### Search over strain along [010] under uniaxial stress for a wanted mean nearest-neighbour distance of W3Mo2Si10 (C2/m)

This workflow looks for the strain along [010] under uniaxial stress that brings the mean nearest-neighbour distance of W3Mo2Si10 (C2/m) to 2.5938 Å, allowing a deviation of 0.0010 Å, and answers the question with SevenNet-0 calculations in SevenNet 0.13.0. Runs are possible only at the following settings: 0, +1, +2 and +3 %.

Starting at +3 %, the workflow obtains 2.5871 Å. With the starting setting at the edge of what is available and its result below the target, the search can only proceed in one direction. It moves to +1 %, where the calculation returns 2.6016 Å. The linear estimate from the last two runs is about +2.1 %. Taking the nearest available setting, +2 %, the calculation gives 2.5944 Å. The result is within the tolerance, so the workflow accepts it and stops the search.